The task is to find the pressure at which AlInAsP (Pmm2) has a band gap of 1.341 eV, to within 0.008 eV. The band gap is calculated with G0W0@LDA in ABINIT. The crystal structures were relaxed beforehand with PBE. Runs are possible at 0, 0.5, 1 and 1.5 GPa and at no other setting.

Starting at 1.5 GPa, we obtain 1.391 eV. Next comes 1 GPa, which gives 1.336 eV. It is chosen because the first run, made at the extreme setting, gave a value that was too high, so only settings on the opposite side are left to try. The search is therefore complete after two runs, with the result within the tolerance. Interpolated between the runs, the value would equal 1.341 eV at about 1.045 GPa.